The aim is to find, among 13 crystals of the Cu3Au type, one whose elastic constant C11 equals 231.20 GPa within 20.00 GPa. Candidates are calculated one at a time with PET-OMAD-S, using UPET. For each candidate, the mean nearest-neighbour distance from earlier calculations is given below.

| candidate | mean nearest-neighbour distance (Å) |
|---|---|
| Zn3Sb | 2.94 |
| Pd3Pt | 2.74 |
| TaIr3 | 2.75 |
| ScIn3 | 3.14 |
| YIn3 | 3.23 |
| TiIr3 | 2.71 |
| LaHg3 | 3.31 |
| LaIn3 | 3.32 |
| CdPt3 | 2.81 |
| Pt3Pb | 2.88 |
| CuAg3 | 2.79 |
| LaPd3 | 2.92 |
| TaCo3 | 2.54 |

For crystals of the Cu3Au type, earlier results indicate that the elastic constant C11 is mostly lower where the mean nearest-neighbour distance is larger. This trend guides the search.

For LaHg3, the first candidate, the elastic constant C11 comes out as 57.35 GPa. Since the result falls short of the target, the next candidate has a smaller mean nearest-neighbour distance. This is Zn3Sb (2.94 Å), which gives 96.96 GPa. To raise the result, we select TiIr3, with a smaller mean nearest-neighbour distance of 2.71 Å. Its value is 467.82 GPa. The linear estimate from the last two results places the target near a mean nearest-neighbour distance of 2.86 Å. The closest remaining candidate is Pt3Pb, at 2.88 Å, which yields 233.56 GPa. It is the crystal that was looked for, and the search ends here.